## Adjusting the biaxial strain in the (0001) plane to obtain a chosen volume per atom for In2AuSn2Sb (R3m)

At which biaxial strain in the (0001) plane does the volume per atom of In2AuSn2Sb (R3m) come to 27.80 Å³, within 0.05 Å³? This is determined here by calculations with PET-MAD-S 1.6, carried out in UPET. Runs can be performed at -1.2, 0, +1.2 and +2.4 %, and at no settings in between.

At 0 %, the first calculation gives a value of 27.47 Å³.
At this point the result is too low. It is known that stretching a crystal usually gives it more volume. This points the search toward +1.2 %, where the value is 27.80 Å³.
This meets the target of 27.80 Å³ within the tolerance, so the search stops after two runs.